The share of Ge replaced by Sn at which SiGe3O8 (C2/m) reaches the wanted volume per atom

Our aim was to tune the share of Ge replaced by Sn until the volume per atom of SiGe3O8 (C2/m) came within 0.100 Å³ of 9.788 Å³. All runs were done in SIESTA with PBEsol+D3. Our choice was restricted to the settings we could actually run, which were 0, 33.3, 66.7 and 100 %.

The first run, at 66.7 %, gives 10.390 Å³. This is too high, and one run cannot tell us which way to go, so we tried 0 % next. It gives 9.112 Å³.

From a straight line through the last two runs we expect the target at about 35 %. The nearest setting is 33.3 %, giving 9.765 Å³. This is close enough to 9.788 Å³, and we are done after three runs.